At which strain along [0001] under uniaxial stress does the band gap of HfSiC2 (R3m) reach 1.514 eV, to within 0.005 eV? Calculations with r2SCAN in VASP answer this. The available settings are -2, -1, 0, +1 and +2 %, and no others.

The first run, at 0 %, gives 1.582 eV. Too high. The direction is not yet known, so a second run is made at +1 %. It gives 1.550 eV. A straight line through the last two runs reaches the target at about +2.1 %. The nearest available setting, +2 %, gives 1.515 eV. This is close enough, and the search ends.